We look for the biaxial strain in the (001) plane that brings the band gap of Sc2AsPO8 (I-4m2) to 4.19 eV, within 0.01 eV, using PBE calculations in VASP. The atomic positions and cell shapes are relaxed beforehand with r2SCAN. Only the settings -1.5, -0.75, 0, +0.75 and +1.5 % are available for calculation.

At −1.5 %, the calculation returns 4.33 eV. No setting lies past the first one, and that first run gives a value that is too high. The search therefore turns to the remaining side and tries 0 %, which produces 4.25 eV. That step helped but fell short, and the next run goes further, to +0.75 %, yielding 4.22 eV. A linear estimate from the last two results points to about +1.50 %. We run the closest setting, +1.5 %, and get 4.19 eV. That is within the tolerance, so the search stops here.

Every run mentioned so far appears in the table below, listed in the order it took place.

| strain (%) | band gap (eV) |
|---|---|
| −1.5 | 4.33 |
| 0 | 4.25 |
| 0.75 | 4.22 |
| 1.5 | 4.19 |